### Crystals of space group P2/m: search for a crystal with the required Young's modulus

The objective was a Young's modulus of 285.74 GPa, within 8.00 GPa, from one of 11 crystals of space group P2/m. Candidates were calculated one after another in UPET with PET-OMat-S.

The table below records the formation energy of each candidate, as obtained in earlier calculations.

| candidate | formation energy (eV/atom) |
|---|---|
| TiNb5 | 0.007 |
| LaVMo2 | 0.446 |
| LaAlAu3Si | −0.562 |
| TaNbC | −0.571 |
| YScAl2N4 | −1.397 |
| MgReS4 | −0.475 |
| TaNb4Ru5 | −0.240 |
| Zr6HfRuN8 | −1.521 |
| Nb6CN5 | −0.868 |
| Al8CoNi4Rh | −0.669 |
| Ge3C | 0.514 |

Previous results for crystals of space group P2/m had shown that a higher formation energy was mostly accompanied by a lower Young's modulus, and the next pick was based on this. A first calculation for Ge3C returned 110.97 GPa. To bring the value up, a lower formation energy was needed. Al8CoNi4Rh, at −0.669 eV/atom, was calculated and returned 216.27 GPa. The last two results, joined by a straight line, indicated a formation energy of roughly −1.449 eV/atom. The next candidate was YScAl2N4 (−1.397 eV/atom), giving 282.08 GPa. This crystal satisfied the criterion, and the search was closed.